## Searching crystals of space group I4_1/amd for a target basal-plane product of resistivity and mean free path

Among 11 crystals of space group I4_1/amd, the aim is to find one with a basal-plane product of resistivity and mean free path of 18.938 ×10⁻¹⁶ Ω m², within 0.500 ×10⁻¹⁶ Ω m², by calculating the basal-plane product of resistivity and mean free path with PBEsol in the unnamed plane-wave code for one candidate after another.

The volume per atom of each candidate is known from earlier calculations and is listed below.

| candidate | volume per atom (Å³) |
|---|---|
| Si | 15.01 |
| AlPt | 14.37 |
| PtRh | 14.26 |
| Al2N | 11.43 |
| AgPt | 15.71 |
| AlAg | 16.25 |
| LaGe2 | 23.27 |
| CaSi2 | 19.98 |
| W2N | 11.90 |
| TiAl | 15.96 |
| MoB2 | 8.58 |

The choice is guided by earlier results for crystals of space group I4_1/amd: in these, a larger volume per atom mostly comes with a larger basal-plane product of resistivity and mean free path.

1. For PtRh, the first candidate, the result is 3.621 ×10⁻¹⁶ Ω m².
2. Too low a result calls for a larger volume per atom, and LaGe2, with 23.27 Å³, gives 18.847 ×10⁻¹⁶ Ω m².

Since this is within the tolerance of the target value, this crystal is the one that was looked for, found after two runs.